Which of 9 crystals that contain oxygen has a band gap of 3.6 eV, within 0.1 eV? The band gap is calculated with WC in GPAW 26.7.0, one candidate at a time. All crystal structures had first been relaxed with PBEsol. The table gives the known mean atomic mass for every candidate.

| candidate | structure | mean atomic mass (u) |
|---|---|---|
| Y3TaO7 | Cmme | 50.88 |
| Ti2TaVO8 | Pmm2 | 37.97 |
| Mg2SiGeO6 | R3 | 24.53 |
| NaIO4 | I4_1/a | 35.65 |
| CaTi2PbO6 | P4/mmm | 43.90 |
| Si4GeSnO12 | C222 | 27.54 |
| AgWO3 | cubic perovskite | 67.94 |
| V2ZnCdO7 | C2 | 35.61 |
| GaCd4CuO6 | P2/m | 56.58 |

Earlier results for crystals that contain oxygen show that those with a higher mean atomic mass mostly have a smaller band gap. This guides the choice here.

The first candidate is Ti2TaVO8. Its band gap comes out at 0.0 eV. That is too low, so a crystal with a lower mean atomic mass is next: Si4GeSnO12, at 27.54 u. It gives 3.6 eV. This is the crystal that was sought, and the search ends.